rSCAN calculations in GPAW, done one candidate at a time, are used to find which of 8 crystals that contain germanium has an effective hole mass within 0.07 mₑ of 1.36 mₑ. Before these calculations, all structures were relaxed with a different method, r2SCAN. Earlier calculations provide the band gap of all candidates, listed here.

| candidate | structure | band gap (eV) |
|---|---|---|
| CsKGe2I6 | R3m | 1.18 |
| Al2GeSe | I-42d | 1.53 |
| TiSiGeO6 | P2 | 4.71 |
| Li2MoGeO6 | R-3 | 2.61 |
| Na2GeS3 | Cmc2_1 | 2.87 |
| CsGeI3 | R3m | 1.13 |
| Si2Ge3Sn | Cm | 0.40 |
| Si2GeSnO8 | Imm2 | 3.43 |

Earlier results for crystals that contain germanium show that those with a larger band gap mostly have a larger effective hole mass, and we use this to guide the choice.

CsKGe2I6 is the first candidate. Its result is 0.19 mₑ.

The value is too low. Na2GeS3, whose band gap is larger at 2.87 eV, comes next and gives 1.34 mₑ.

That is within the tolerance, so the search ends with this crystal.